### Finding the share of Se replaced by S that gives VCu3Se4 (P-43m) a target density

Goal: a density of 4.665 g/cm³ (tolerance 0.070 g/cm³) for VCu3Se4 (P-43m), by adjusting the share of Se replaced by S. Method: optB88-vdW in SIESTA. Calculations can be carried out at 0, 25, 50, 75 and 100 % and at no other setting.

Starting point: 100 %, result 3.897 g/cm³.

Because the first result was too low at the extreme setting, only one side of the range is left to search. I took 50 % next and obtained 4.624 g/cm³. The result lies within the tolerance of the target, so no further runs are needed.